Tuning the lattice parameter a of Ge3C5 (Cm) through the pressure

The task is to find the pressure at which Ge3C5 (Cm) has a lattice parameter a of 12.11 Å, within 0.04 Å. Calculations with optB88-vdW, run in SIESTA, provide the answer. The available runs cover 0, 1.5, 3 and 6 GPa and nothing in between.

Starting from 0 GPa, the calculation gives 12.32 Å. So far the result is too high, and pressure usually shortens the lattice parameters. That points the search toward 1.5 GPa, where the value becomes 12.09 Å. The value meets the target of 12.11 Å within the tolerance. The search is complete after two runs. To hit 12.11 Å exactly, interpolation between the runs suggests a setting of about 1.37 GPa.